# Crystals that contain zinc screened for a target formation energy

Calculations with PBEsol in SIESTA 5.4.2 are used to identify which of 12 crystals that contain zinc has a formation energy of −0.36 eV/atom, to within 0.06 eV/atom. They are done one candidate at a time. The following table gives the volume per atom of the candidates, as obtained in earlier calculations.

```
candidate    structure  volume per atom (Å³)
ZnAlAsS            R3m                 21.52
ZnPb4Se5         I-4m2                 35.57
Zn2Sn2Te3Se         Cm                 26.89
ZnPt            P4/mmm                 13.93
Zn2InCuS4        I-42m                 20.34
Ba2Zn3PbO6          C2                 16.20
Zn3Sb2           Pn-3m                 24.05
Zn2NCl          Pna2_1                 16.37
ZnCoRuSi         F-43m                 11.81
LiZnInS2         I-4m2                 19.81
ZnCdSiO4        Pmc2_1                  9.99
ZnCdSnO4        Pmc2_1                 11.86
```

In earlier results for crystals that contain zinc, the volume per atom and the formation energy mostly rise together: a larger volume per atom goes with a higher formation energy. This is used to select the next candidate.

The search opens with Ba2Zn3PbO6. Its formation energy is −1.90 eV/atom. The result falls short of the target. The next candidate therefore has a larger volume per atom: ZnPb4Se5 (35.57 Å³), which gives −0.33 eV/atom. This agrees with the target of −0.36 eV/atom within the tolerance, which identifies the crystal sought after two runs.